I search for the pressure that gives ScFe5 (P6/mmm) a lattice parameter a of 4.757 Å, within 0.004 Å. The runs use PBE in VASP. I can run the calculations at 0, 2, 4 and 6 GPa and at no other settings.

The first result, at 0 GPa, is 4.831 Å.

The value so far is too high. Since pressure usually shortens the lattice parameters, I move to 4 GPa, which gives 4.782 Å.

A straight line through the last two runs reaches the target at about 6.0 GPa. The nearest setting available is 6 GPa, and it gives 4.759 Å.

That result is close enough to 4.757 Å, and the search ends after three runs.